The question is at which biaxial strain in the (0001) plane the volume per atom of Li2HfMoO6 (R3) reaches 11.239 Å³, within 0.030 Å³. Calculations with PBEsol in VASP 6.6.1 answer it. Runs are possible only at the following settings: -1.6, -0.8, 0, +0.8 and +1.6 %.

Run 1: -1.6 %. Result: 10.786 Å³. The current value is too low. It is known that stretching a crystal usually gives it more volume. The next setting is chosen on that basis. The run uses -0.8 %. It gives 10.934 Å³. The last two results define a straight line. It meets the target near +0.85 %. The next run is at +0.8 %, the nearest available setting, and gives 11.243 Å³. This matches the target of 11.239 Å³ closely enough. The search ends.

Below, the runs are listed in the order in which they were carried out.

| strain (%) | volume per atom (Å³) |
|---|---|
| -1.6 | 10.786 |
| -0.8 | 10.934 |
| 0.8 | 11.243 |